# Searching crystals that contain germanium for a chosen minimum direct gap

We search among 11 crystals that contain germanium for one with a minimum direct gap of 1.6 eV. A difference of 0.1 eV is allowed. Each candidate is calculated in turn with AM05 in VASP 6.6.1. The crystal structures were relaxed beforehand with PBE. We start from the mean atomic mass, which is known for all candidates:

```
candidate           mean atomic mass (u)
SiGePbO6 (P2)                      44.88
Ge5SnTe4Se2 (Cm)                   95.85
Sc2GeTe3Se (Imm2)                  89.19
SiGe (Pnma)                        50.36
Ga2SiGeO7 (Cm)                     32.01
Cs2Ge2I3Br3 (Pmmm)                103.15
Si6GeC7 (R3m)                      23.23
SrCaGe (Pnma)                      66.78
Ge2SnTe2S (Cm)                     91.87
HfTiGe2O8 (Cm)                     41.63
Si2GeN4 (Pm)                       26.40
```

Earlier results for crystals that contain germanium show a pattern. Those with a higher mean atomic mass mostly have a smaller minimum direct gap. We use this to choose the next candidate.

1. First we calculate Cs2Ge2I3Br3. Its minimum direct gap is 0.5 eV.
2. The value is below the target. Next comes SrCaGe, whose mean atomic mass is lower at 66.78 u. The result is 0.4 eV.
3. The result for SrCaGe moved away from the target, against the rule of thumb. So the mean atomic mass is not all that counts. We continue the search. To bring the result up, we choose HfTiGe2O8, whose mean atomic mass is lower at 41.63 u. The calculation gives 2.8 eV.
4. A linear estimate through the two most recent results gives a mean atomic mass of about 54.20 u. Of the candidates still available, SiGe lies nearest at 50.36 u, and its result is 0.2 eV.
5. The straight line through the last two results reaches the target at a mean atomic mass of about 45.66 u, and SiGePbO6 (44.88 u) is closest among those left. It gives 1.6 eV.

The result is close enough to 1.6 eV, and the search stops here.